For SnO2 (rutile), the pressure required for a minimum direct gap of 1.167 eV within 0.020 eV is located by successive LDA runs in ABINIT. Calculations are available only at the following settings: 0, 1.5, 3 and 6 GPa.

The first run, at 0 GPa, gives 1.123 eV. With the first result, obtained at the end of the range, lying below the target, the remaining candidates all lie on one side. 3 GPa follows and yields 1.278 eV.

From a straight line through the last two runs, the target lies at about 0.9 GPa. The run at 1.5 GPa, the closest available setting, gives 1.200 eV. Neither 0 GPa nor 1.5 GPa, two neighbouring settings whose results enclose the target of 1.167 eV, comes within the tolerance. 1.5 GPa is closest, with 1.200 eV. By linear interpolation, the target would be reached at about 0.9 GPa.